### Finding a crystal with the wanted volume per atom among crystals of three elements

This page records a search among 12 crystals of three elements for a volume per atom of 10.38 Å³ (tolerance 0.70 Å³). Calculations were done one by one with r2SCAN in the unnamed plane-wave code.

This table gives the mean atomic mass of each candidate, known before the search.

```
candidate  structure  mean atomic mass (u)
Mg3CdSe4       P-43m                    63
LaVO4         I4_1/a                    42
Al3Co2Ag      P4/mmm                    51
B6PN5           P31m                    14
BaZrO3      P6_3/mmc                    55
YInN2         P4/nmm                    58
Ti2CdSi       I4/mmm                    59
Hg5Te2Se3        R3m                   150
GeSn2C            Cm                    81
Al4PN3         P-43m                    23
ZnNiSn8         C222                   107
Mg2AsH        P4/mmm                    31
```

In earlier results for crystals of three elements, the volume per atom is mostly larger when the mean atomic mass is higher. This trend guides the choice. I started with GeSn2C, which gives 21.75 Å³. That is too high, so next is a crystal with a lower mean atomic mass: Al4PN3, with 23 u. It gives 12.60 Å³. To bring the value down I chose B6PN5, with a lower mean atomic mass (14 u). It gives 6.83 Å³. After three runs, the search ends without a match. Going by the results so far and the rule I used to pick candidates, the crystal I am after should have a mean atomic mass between 14 u and 23 u, but none of the untried candidates falls in that range. The closest I got was Al4PN3, at 12.60 Å³.